This entry searches 8 crystals that contain iodine for a band gap of 3.981 eV, allowing a deviation of 0.100 eV. Each candidate is calculated separately with PBE+D3(BJ) in PySCF. All structures used here were first relaxed with PBEsol.

Known in advance for all candidates is the mean atomic mass, as listed here:

```
candidate         structure  mean atomic mass (u)
CsPbI3                 Pnma                 144.2
Cs2IBr                 Pmmm                 118.2
CsPbIBr2               Imma                 125.4
CsPbI3     cubic perovskite                 144.2
CsI               CsCl type                 129.9
CsPbIBr2             P4/mmm                 125.4
CsPbI3                 Amm2                 144.2
Cs2IBr               P4/mmm                 118.2
```

Earlier results for crystals that contain iodine show that those with a higher mean atomic mass mostly have a smaller band gap. This guides the choice of candidates. The first calculation concerns CsPbI3 (Pnma), and the result is 2.465 eV. As the result falls short of the target, the next candidate should have a lower mean atomic mass. CsI, with 129.9 u, gives 3.989 eV. This crystal is the one sought, and the search concludes after two runs.